## Looking through crystals of space group Pm for a crystal with a given formation energy

Which of 13 crystals of space group Pm has a formation energy of −0.6432 eV/atom, within 0.0200 eV/atom? We calculate the formation energy one candidate at a time with rev-vdW-DF2 in VASP 6.6.1. For each candidate, the mean nearest-neighbour distance is known from earlier calculations and appears below.

| candidate | mean nearest-neighbour distance (Å) |
|---|---|
| Ge8Te2Se5S | 2.585 |
| Ge7SnTeSe5S2 | 2.558 |
| WMo3Te3Se3S2 | 2.544 |
| Mo4Te3Se4S | 2.557 |
| TaWSe2S2 | 2.486 |
| W4Te3Se5 | 2.593 |
| Pb4Te2SeS | 3.022 |
| Ti2Sn2Se3S5 | 2.507 |
| Sn8Te2Se5S | 2.790 |
| MgSnO2 | 2.020 |
| V3MoTe2Se6 | 2.527 |
| WMo3Te7Se | 2.724 |
| Pb8Te2Se5S | 3.026 |

Among crystals of space group Pm, a larger mean nearest-neighbour distance has mostly gone with a higher formation energy in earlier results, which helps us decide what to try.

We start with Ge7SnTeSe5S2, whose formation energy comes out as −0.2795 eV/atom. Since the result is above the target, we pick a crystal with a smaller mean nearest-neighbour distance, namely TaWSe2S2 (2.486 Å). It gives −0.8536 eV/atom. Linear estimate from the last two results: a mean nearest-neighbour distance of about 2.512 Å. The nearest remaining candidate is Ti2Sn2Se3S5, with 2.507 Å, and it gives −0.8295 eV/atom. The value falls short, so we look for a larger mean nearest-neighbour distance. WMo3Te3Se3S2 has 2.544 Å and gives −0.5507 eV/atom. That is too high, so the next candidate should have a smaller mean nearest-neighbour distance: V3MoTe2Se6, with 2.527 Å. It gives −0.5862 eV/atom. This search ends without a hit. The guiding rule, together with the five runs made, suggests a mean nearest-neighbour distance somewhere from 2.507 Å to 2.527 Å, yet every candidate left to try sits outside that range. The nearest value came from V3MoTe2Se6, at −0.5862 eV/atom.